Which strain along [100] under uniaxial stress brings the transverse strain of Sr2HfTiO6 (Amm2) to -0.357 %, within 0.070 %? Calculations with r2SCAN, carried out in VASP 6.6.1, settle this. The settings open to calculation are -2.4, -1.2, +1.2 and +2.4 %.

At -2.4 %, the calculation yields 0.746 %. At this stage the value is too high. Because a crystal that is stretched in one direction usually shrinks across it, the search moves to -1.2 %. The result is 0.349 %.

The last two runs define a straight line. It meets the target at roughly +0.9 %, so the next run is at +1.2 %. The value is -0.314 %. With -0.314 %, the run at +1.2 % satisfies the target of -0.357 %.